### Which of the films with (110) faces has the required electron affinity?

Which of 8 films with (110) faces has an electron affinity of 4.4 eV, to within 0.1 eV? The electron affinity is calculated with rev-vdW-DF2 in VASP, one candidate at a time. It should be borne in mind that the atomic positions and cell shapes come from a prior relaxation with PBEsol.

For each candidate the band gap has been calculated before, and the values are listed in the table.

```json
[
  {"candidate": "Pb2TeS(110)", "crystal structure": "P4/mmm", "film": "6.3 Å", "band gap (eV)": 0.86},
  {"candidate": "YAl2N3(110)", "crystal structure": "Cmc2_1", "film": "15.0 Å", "band gap (eV)": 1.90},
  {"candidate": "GaAs(110)", "crystal structure": "zinc blende", "film": "8.0 Å", "band gap (eV)": 0.93},
  {"candidate": "Si(110)", "crystal structure": "diamond", "film": "3.8 Å, H-capped", "band gap (eV)": 2.17},
  {"candidate": "ZnSnP2(110)", "crystal structure": "I-42d", "film": "4.0 Å", "band gap (eV)": 1.11},
  {"candidate": "KH(110)", "crystal structure": "rock salt", "film": "4.0 Å", "band gap (eV)": 2.22},
  {"candidate": "GaP(110)", "crystal structure": "–", "film": "10 Å, P at the surface", "band gap (eV)": 0.92},
  {"candidate": "ZnSe(110)", "crystal structure": "zinc blende", "film": "13.9 Å", "band gap (eV)": 1.61}
]
```

We are guided by earlier results for films with (110) faces: within this group, a larger band gap mostly goes with a smaller electron affinity. The search opens with Si(110), which gives 3.1 eV. That is too low, so we turn to a crystal with a smaller band gap: ZnSe(110), whose band gap is 1.61 eV. It gives 4.2 eV. Since the value is too low, we choose ZnSnP2(110), with a smaller band gap of 1.11 eV, and obtain 4.4 eV. The search is complete: ZnSnP2(110) gives 4.4 eV, found after three runs.